### Reaching a target minimum direct gap in MgScGaSnN4 (Pm) by varying the biaxial strain in the (100) plane

The question: at which biaxial strain in the (100) plane does the minimum direct gap of MgScGaSnN4 (Pm) reach 1.07 eV, within 0.01 eV? Calculations with PW91 in SIESTA answer it. Runs are available only at 0, +1.2, +2.4 and +3.6 %.

The search starts at +2.4 %, which gives 1.00 eV.

The value lies below the target. One point does not fix the direction. So we try 0 % next, which gives 1.12 eV.

Draw a straight line through the last two results. It meets the target near +1.0 %. We run the nearest setting, +1.2 %, and get 1.06 eV.

This meets the target within the tolerance. The search took three runs.